### Finding the strain along [111] under uniaxial stress that gives CdSe (rock salt) a chosen volume per atom

I tried to determine the strain along [111] under uniaxial stress at which CdSe (rock salt) reaches a volume per atom of 23.56 Å³, allowing a deviation of 0.02 Å³. All runs were done with PW91 in GPAW. I could only run the calculations at 0, +1.2, +2.4 and +3.6 %.

I started at +3.6 % and got 23.78 Å³. Because stretching a crystal usually gives it more volume, and my value was too high, I tried +1.2 % next and obtained 23.56 Å³. Because this result is within the tolerance of the target, I did not need any further runs.